Runs with HSE06@PBE in GPAW 26.7.0 are used to find the thickness of a film with (10-10) faces at which ZnSe (wurtzite) has a band gap of 2.634 eV, to within 0.030 eV. Before these calculations, the crystal structures were relaxed with PBEsol. Calculations are available only at the following settings: 3.4, 6.9, 10.3 and 13.8 Å.

A first calculation at 3.4 Å gives 3.297 eV. The search proceeds to 6.9 Å and obtains 2.862 eV. This follows from the first run, made at the edge of the range, having returned too high a value, which left only one side to explore. Continuing in the same direction, the next run is made at 10.3 Å, and gives 2.726 eV. This is closer, but not yet close enough, so 13.8 Å is tried next, further in the same direction. It gives 2.646 eV. As this falls within the tolerance, the search is complete.

The table below lists every run described above, in the order in which it was carried out.

\begin{tabular}{lr}
\hline
thickness (Å) & band gap (eV) \\
\hline
3.4 & 3.297 \\
6.9 & 2.862 \\
10.3 & 2.726 \\
13.8 & 2.646 \\
\hline
\end{tabular}